## Setting the band gap of Al2InSb3 (P3m1) by varying the strain along [1-100] under uniaxial stress

At which strain along [1-100] under uniaxial stress does the band gap of Al2InSb3 (P3m1) reach 0.854 eV, within 0.005 eV? Calculations with G0W0@PBE in ABINIT 10.8.3 answer this. The geometries are those obtained by relaxing each crystal with PBE. Runs can only be done at 0, +0.5, +1 and +1.5 %. Nothing in between is available.

A first run at +0.5 % gives a value of 0.926 eV.

Too high so far, and one run alone gives no direction. At +1.5 %, the second run yields 0.855 eV. This lies within the tolerance, and the search ends.